**Screening of crystals that contain nitrogen for a target mean nearest-neighbour distance**

Target: a mean nearest-neighbour distance of 1.9573 Å, within 0.0200 Å. Candidates: 15 crystals that contain nitrogen. Method: PET-MAD-S 1.6 in UPET, one candidate per run.

Candidates and their known mean atomic masses:

```
candidate,structure,mean atomic mass (u)
Hf2N2O,I4/mmm,80.20
CaGeN2,I-42d,35.18
K2Na2Pb2PN3,Fmm2,61.16
Sc3In2N5,C2/m,43.45
NbNO,P2_1/c,40.97
Sc6Al3InN10,Pm,30.28
YSc2In2N5,R-3m,47.85
HfWN,Cm,125.45
La3AlN,Pm-3m,91.54
Ti3CN2,C2/m,30.60
AlIn2AsN2,Cm,59.93
ScInN2,Pmm2,46.95
GaAl3N4,Pmm2,25.84
ZrHf3CN3,R3m,85.09
Y2Sc5GaN8,P4/mmm,36.52
```

Earlier results show that mean nearest-neighbour distances of crystals that contain nitrogen mostly rise with their mean atomic masses. The choice of candidates follows this. First run: K2Na2Pb2PN3, with a mean nearest-neighbour distance of 2.4716 Å. Too high. Moving to a lower mean atomic mass, the next run is GaAl3N4 (mean atomic mass 25.84 u), with a result of 1.8975 Å. From a straight line through the two most recent results, the target lies at a mean atomic mass of about 29.52 u. The next run is therefore Sc6Al3InN10 (mean atomic mass 30.28 u), giving 2.1530 Å. The search ends without a match. Based on the results so far and the selection rule, the wanted crystal should have a mean atomic mass between 25.84 u and 30.28 u, but none of the remaining candidates falls in that range. The closest result was that of GaAl3N4, at 1.8975 Å.